The question is which of 14 point defects in crystals that contain lead has a maximum gap near the Fermi level of 0.43 eV, within 0.05 eV. I calculated the maximum gap near the Fermi level one candidate at a time with PBE in VASP. The table below lists the distance to the site's neighbours of every candidate, as known from earlier calculations.

```
candidate,crystal structure,defect,mean distance to neighbours (Å)
SrTi2PbO6,P4mm,12.5% Bi,2.175
PbSe,rock salt,"S-doped, cell of 32 atoms",3.053
PbTiO3,Cmm2,"N-doped, +1% biaxial strain in the (110) plane, cell of 30 atoms",2.039
Li4PbSe2I2,P4/mmm,"Te-doped, cell of 36 atoms",2.854
ZrTi2Pb3O9,P4mm,"In-doped, cell of 30 atoms",2.084
Ba2ZrPbO6,P4/mmm,"Al-doped, cell of 40 atoms",1.995
SnPbTe2,R-3m,14.3% Sb,3.145
ZrFe2PbO6,R3,"Ba-doped, cell of 40 atoms",2.679
ZrTiPb2O6,Pmm2,16.7% P,2.808
MgSn2PbO6,R3,"Cl-doped, cell of 30 atoms",2.689
La2PbS4,I-42d,"Au-doped, cell of 28 atoms",3.063
Pb3TeSeS,P3m1,"Bi-doped, cell of 24 atoms",3.216
PbS,rock salt,"Te-doped, cell of 32 atoms",3.143
Ag2PbO2,C2/c,25% Zn,1.885
```

For point defects in crystals that contain lead, earlier results show that those with a larger distance to the site's neighbours mostly have a smaller maximum gap near the Fermi level, so I used that to guide the choice. First I calculated Al-doped Ba2ZrPbO6 and got 1.12 eV. With the value too high, the next candidate is Ba-doped ZrFe2PbO6, with a larger distance to the site's neighbours (2.679 Å). It yields 0.85 eV. Since the value is too high, the next choice is Au-doped La2PbS4, whose distance to the site's neighbours is larger at 3.063 Å. The result is 1.45 eV. That result for Au-doped La2PbS4 goes against the trend, so the distance to the site's neighbours alone doesn't decide it. I continued from this point. With the value too high, the next candidate is Bi-doped Pb3TeSeS, with a larger distance to the site's neighbours (3.216 Å). It yields 0.26 eV. A straight line through the last two results puts the target at a distance to the site's neighbours of about 3.194 Å. Of the candidates left, SnPbTe2 with 14.3% Sb comes nearest with 3.145 Å, and it gives 0.30 eV. To bring the value up, Te-doped PbS is chosen for its smaller distance to the site's neighbours (3.143 Å). Result: 0.42 eV. So this crystal is the answer, after six runs.